Matching a required surface energy within a set of films with (110) faces that contain nitrogen

Among 13 films with (110) faces that contain nitrogen, a crystal with a surface energy of 3.349 J/m², within 0.090 J/m², was sought. Candidates were calculated one after another using LDA in VASP 6.6.1.

Values of mean nearest-neighbour distance for each candidate, taken from earlier calculations, were as follows.

```
candidate      crystal structure    film  mean nearest-neighbour distance (Å)
CuAsN2(110)                I-42d   8.0 Å                                1.824
Si2N2O(110)               Cmc2_1  14.0 Å                                1.652
LuYN2(110)                P4/mmm   7.1 Å                                2.298
HfTiN2(110)               P4/mmm   4.3 Å                                2.089
ScAlN2(110)               P4/mmm   6.4 Å                                2.049
HfTi2N2O(110)               I4mm   4.3 Å                                2.076
ScInN2(110)               P4/mmm   9.0 Å                                2.197
GaN(110)             zinc blende   9.5 Å                                1.887
BN(110)              zinc blende  16.7 Å                                1.529
LaLuN2(110)               P4/mmm   7.5 Å                                2.348
LiSi2N3(110)              Cmc2_1  13.7 Å                                1.741
InAlN2(110)                I-42d   8.2 Å                                1.902
VN(110)              zinc blende  10.8 Å                                1.844
```

The choice was guided by earlier results for films with (110) faces that contain nitrogen: in most of them, a larger mean nearest-neighbour distance came with a lower surface energy.

The search began with LiSi2N3(110), whose surface energy came out as 1.992 J/m².

Being too low, the value called for a crystal with a smaller mean nearest-neighbour distance. BN(110), at 1.529 Å, was chosen and gave 3.483 J/m².

Since the last result exceeded the target, Si2N2O(110) was tried next, as its mean nearest-neighbour distance of 1.652 Å was larger. It gave 2.111 J/m².

Outcome of the search: no match. Following the results and the rule used to choose candidates, the mean nearest-neighbour distance of the wanted crystal was expected to lie between 1.529 Å and 1.652 Å. No untried candidate was in that window. The closest value, 3.483 J/m², came from BN(110).